## Finding the biaxial strain in the (001) plane at which AlGaAsP (Pmm2) reaches a chosen band gap

Using VASP 6.6.1 with PBEsol, several runs were made to find the biaxial strain in the (001) plane at which AlGaAsP (Pmm2) has a band gap of 0.915 eV, allowing a difference of 0.020 eV. Calculations can only be carried out at the following settings: -3, -2, -1 and 0 %.

The search starts at 0 %, where the result is 1.121 eV. Since the first result was too high and it came from the setting at the very end of the range, the search had to move in the only direction left. This led to −1 %, which gave 1.024 eV.

The last two results suggest, using a straight line, that the target lies at about −2.1 %. The run at −2 %, the nearest available setting, gives 0.924 eV. Since this lies within the tolerance, no further runs are needed.